Share of Cd replaced by Zn as a control on the formation energy of TaCd2N3 (C2/m)

We sought the share of Cd replaced by Zn at which the formation energy of TaCd2N3 (C2/m) reached −0.4318 eV/atom to within 0.0080 eV/atom, using PET-OMAD-S calculations in UPET. The search was limited to the settings for which runs were possible, namely 0, 25, 50, 75 and 100 %.

The search began at 100 %, with a result of −0.4538 eV/atom. With the first run at one end of the range and its value too low, the remaining settings all lay on one side. We ran 50 % next and obtained −0.3364 eV/atom. The results at 50 % and 100 % bracketed the target. A run at 75 %, between the two, gave −0.4350 eV/atom. The value was within the tolerance, which ended the search.